For AuBr (P4_2/ncm), the biaxial strain in the (001) plane is sought that yields an effective electron mass of 0.78 mₑ, with a tolerance of 0.01 mₑ. Answers are obtained from r2SCAN+D3(BJ) calculations carried out with VASP. The set of settings at which runs were possible comprises -2.4, -1.2, 0, +1.2 and +2.4 % and no others.

At 0 %, the first result is 0.71 mₑ. This value is too low, and since a single run does not indicate the direction of change, a second run is made at +2.4 %. It gives 0.89 mₑ. From a linear estimate through the last two points, the target is expected near +0.9 %. We therefore run at +1.2 %, the closest available setting, and obtain 0.79 mₑ. This falls within the tolerance, and the search is accordingly concluded.